### The mean nearest-neighbour distance of crystals of space group Fd-3m: looking for a target value

Which of 11 crystals of space group Fd-3m has a mean nearest-neighbour distance of 2.07 Å, within 0.03 Å? To find out, the mean nearest-neighbour distance was calculated for one candidate after another with PBE in VASP. For each candidate, the known mean atomic mass is shown in the table below.

| candidate | mean atomic mass (u) |
|---|---|
| Ga2Ge2O7 | 36 |
| Ir | 192 |
| La2Zr2O7 | 52 |
| RbAlO2 | 36 |
| Ge3P4 | 49 |
| RbTe2O6 | 49 |
| KSbP2 | 56 |
| CsMo2O6 | 47 |
| CuO2 | 32 |
| Hf3N4 | 84 |
| TiO2 | 27 |

Among crystals of space group Fd-3m, previous results show that the mean nearest-neighbour distance is mostly larger where the mean atomic mass is higher, so the choice was guided by the mean atomic mass. The calculation for Hf3N4, the first candidate, gives 2.12 Å. Since the result is too high, I moved to KSbP2, whose mean atomic mass is lower at 56 u, and this gives 3.06 Å. For KSbP2 the value went the wrong way, which shows that the mean atomic mass does not decide everything. The search carries on from here. Since the result is too high, I moved to TiO2, whose mean atomic mass is lower at 27 u, and this gives 1.82 Å. Based on a straight line through the last two results, the mean atomic mass needed is about 33 u. The closest remaining candidate is CuO2 (32 u), giving 1.95 Å. The value is below the target, so the next candidate has a higher mean atomic mass. This is CsMo2O6 (47 u), which gives 2.09 Å. As this falls within the tolerance, this crystal is the one sought, and no further crystals were examined.